Which biaxial strain in its plane gives Al2GaInSe6 (single layer) an effective hole mass of 0.63 mₑ, within 0.01 mₑ, is the question here, and calculations with PBE+D3(BJ) in VASP settle it. A prior relaxation with PBE supplies the crystal structures for these calculations. Runs are available at 0, +1.2, +2.4 and +3.6 % and at no other settings.

Starting at 0 %, we find 0.51 mₑ. Because the opening run already sits at the end of the range and falls short of the target, the search can only continue in one direction. The next run uses +1.2 % and yields 0.54 mₑ. We continue in the same direction to +2.4 %, since the last step did not go far enough. It gives 0.57 mₑ. A further step in the same direction, to +3.6 %, follows and gives 0.63 mₑ. With this result inside the tolerance, the search concludes.

The following table collects each run in turn, from first to last.

| strain (%) | hole mass (mₑ) |
|---|---|
| 0 | 0.51 |
| 1.2 | 0.54 |
| 2.4 | 0.57 |
| 3.6 | 0.63 |